Our goal is an effective electron mass of 0.39 mₑ, within 0.03 mₑ, among 10 crystals that contain scandium. We run PBEsol in CP2K 2026.2 on one candidate at a time. We did not relax the structures with the same method. They had already been relaxed with PBE. We start from the band gap of each candidate, which earlier calculations provide. The table shows the values.

| candidate | band gap (eV) |
|---|---|
| LaScNb2O8 (C2) | 3.21 |
| YSc2In2N5 (R3m) | 0.67 |
| Sc3Al4GaN8 (R-3m) | 1.25 |
| YSc2InN4 (R3m) | 0.69 |
| LaScO3 (P3m1) | 3.43 |
| ScAl2InN4 (Ama2) | 2.09 |
| ScAlIn2N4 (P-42m) | 1.30 |
| ScGaSi2O7 (C2) | 3.85 |
| YSc2AlN4 (I-4m2) | 0.33 |
| Sc3In2N5 (R-3m) | 1.13 |

For crystals that contain scandium, earlier results suggest that the band gap and the effective electron mass rise together: a larger band gap mostly means a larger effective electron mass. The choice of candidate follows this rule. For Sc3In2N5, the first crystal we try, the result is 0.59 mₑ. That is too high, so we move to a crystal with a smaller band gap: YSc2In2N5, at 0.67 eV. It gives 0.35 mₑ. A linear estimate from the last two results points to a band gap of roughly 0.75 eV. The closest candidate left is YSc2InN4, at 0.69 eV, which gives 0.40 mₑ. That matches the target within the tolerance, and the search ends with this crystal.